Which of the crystals of three elements has the wanted Debye temperature

The task is to find, among 10 crystals of three elements, a crystal whose Debye temperature is 710.12 K to within 20.00 K. The Debye temperature is computed with SevenNet-l3i5 in SevenNet, one crystal after another.

Previous calculations have already given the mean nearest-neighbour distance of all candidates, summarised below.

| candidate | structure | mean nearest-neighbour distance (Å) |
|---|---|---|
| ZrHfN | Cmmm | 2.25 |
| HfW2C3 | P-3m1 | 2.20 |
| ZrGeO4 | Pc | 1.89 |
| Al3InO6 | R3 | 1.91 |
| SrCaH4 | Pmn2_1 | 2.35 |
| Hf5Al2C3 | R-3m | 2.42 |
| ThNiSn | half-Heusler | 2.85 |
| ZnAlAu | half-Heusler | 2.64 |
| Co6NiPd | Pmm2 | 2.47 |
| Zr3CN2 | C2/m | 2.31 |

In earlier work on crystals of three elements, crystals with a larger mean nearest-neighbour distance mostly had a lower Debye temperature. We rely on this trend, within crystals of three elements, to pick the next candidate. We start with Hf5Al2C3 and obtain 353.42 K. The result is below target, so Al3InO6, with a smaller mean nearest-neighbour distance of 1.91 Å, is next. It gives 715.13 K. So this is the crystal we were looking for.